The volume per atom of Ba2TaBiO6 (C2/m) as a function of the strain along [100] under uniaxial stress

We seek the strain along [100] under uniaxial stress at which Ba2TaBiO6 (C2/m) has a volume per atom of 15.53 Å³. A deviation of 0.01 Å³ is accepted. The volume per atom is calculated with PBEsol, using VASP. Only the settings -1, 0, +1 and +2 % can be computed. Values between them are not available.

We begin at -1 %. The result is 15.47 Å³.
The current value is too low. We recall that stretching a crystal usually gives it more volume. This points to +1 % as the next setting, and the calculation gives 15.60 Å³.
A straight line through the two latest results suggests about -0.1 %. Since 0 % is the nearest setting, we run there. It gives 15.53 Å³.
The target of 15.53 Å³ is thus met. The search required three runs.